Using VASP 6.6.1 and PBEsol, we look for the biaxial strain in the (001) plane at which the calculated band gap of CeO2 (fluorite) equals 1.82 eV, allowing a deviation of 0.01 eV. The set of possible settings is fixed: runs can be made at -2, -1, 0, +1 and +2 %, but not at any other value.

A first run at 0 % gives a value of 1.96 eV. The value lies above the target. Since one run does not show the direction, we try +1 % next, which gives 1.90 eV.

A straight line through the last two runs reaches the target at about +2.3 %. The nearest available setting is +2 %, and it gives 1.82 eV. That is close enough to the target of 1.82 eV, and the search stops after three runs.